Finding the biaxial strain in the (0001) plane that gives Bi2Te3 (R-3m) a chosen volume per atom

Calculations with CHGNet 0.3.0+D3(BJ) in the chgnet package are used to find out at which biaxial strain in the (0001) plane the volume per atom of Bi2Te3 (R-3m) equals 33.596 Å³, within 0.010 Å³. Only the following settings are available for runs: -0.5, 0, +0.5 and +1 %.

The run at 0 % comes first and gives 33.515 Å³.

Our current result is too low. We know that stretching a crystal usually gives it more volume, and this tells us to move to +1 %. There the value is 33.697 Å³.

The linear estimate from the last two runs is about +0.45 %. The nearest setting we can use is +0.5 %, and it yields 33.602 Å³.

We have reached the target of 33.596 Å³ within the tolerance, which ends the search.

The table below lists every run described above, in the order in which it was carried out.

\begin{tabular}{lr}
\hline
strain (\%) & volume per atom (Å³) \\
\hline
0 & 33.515 \\
1 & 33.697 \\
0.5 & 33.602 \\
\hline
\end{tabular}